Among 9 crystals of space group P6_3/mmc, the one with a bulk modulus of 27 GPa, within 1 GPa, is sought. The bulk modulus is calculated for one candidate at a time with PBE+D3(BJ) in the unnamed plane-wave code.

Values of volume per atom from earlier calculations are given below for all candidates.

| candidate | volume per atom (Å³) |
|---|---|
| RuSe2 | 19.6 |
| GaS | 21.6 |
| InTe | 35.4 |
| GaSe | 24.6 |
| ZrTe2 | 29.5 |
| IrS2 | 17.5 |
| HfSe2 | 24.3 |
| GaTe | 30.0 |
| FeSe2 | 18.2 |

The choice of the next candidate was guided by earlier results for crystals of space group P6_3/mmc, according to which the bulk modulus mostly falls as the volume per atom rises. The calculation for InTe, chosen as the first candidate, gives 23 GPa. As the value falls short of the target, a candidate with a smaller volume per atom is chosen, namely ZrTe2 (29.5 Å³), which yields 34 GPa. As the value exceeds the target, a candidate with a larger volume per atom is chosen, namely GaTe (30.0 Å³), which yields 27 GPa. As this value lies within the tolerance of the target, the search among the crystals was concluded with this candidate.